With PET-OMat-S+D3(BJ) in UPET, 9 crystals that contain indium are calculated one at a time until a formation energy within 0.0300 eV/atom of -0.3571 eV/atom is found.

The table below lists the volume per atom of each candidate, taken from earlier calculations.

```
candidate      structure  volume per atom (Å³)
LiInSe2            I-42d                25.573
Al3InAs4              Cm                24.062
Ga2In3Sb2As3         R3m                28.727
In4CuAgAs2Te4       C222                30.512
Al2InN3             Immm                 9.801
GaIn3Se2S2          P3m1                26.642
Sc3InN4           P2_1/m                11.586
GaInSe2               Pm                27.045
Sc2GaInN4           Pmm2                11.231
```

Earlier work on crystals that contain indium shows that a larger volume per atom is mostly found together with a higher formation energy, and this is used to direct the search.

The first candidate is Sc2GaInN4, and its formation energy comes out at -1.0228 eV/atom. Too low. Moving to a larger volume per atom, the search takes Al3InAs4, whose volume per atom is 24.062 Å³, and obtains -0.3390 eV/atom. The crystal sought has thus been found, and the search is complete.